Which thickness of a film with (110) faces brings the density of states near the Fermi level of NiAg (CsCl type) to its target value

For NiAg (CsCl type) we set out to find the thickness of a film with (110) faces at which its density of states near the Fermi level reaches 1.40 states/eV per atom, within 0.01 states/eV per atom, by calculation with PBE in SIESTA. Structural relaxation had already been carried out with PBEsol before these values were calculated. The calculations could only be carried out at 4.2, 8.5, 12.7 and 17 Å, so the answer has to be read from these settings.

At 17 Å, the first calculation returned 1.35 states/eV per atom.

Since the first result was too low and had come from a setting at the edge of the range, every remaining candidate lay on a single side of it. The search moved to 8.5 Å, and this run gave 1.40 states/eV per atom.

Since this is within the tolerance, the search was complete.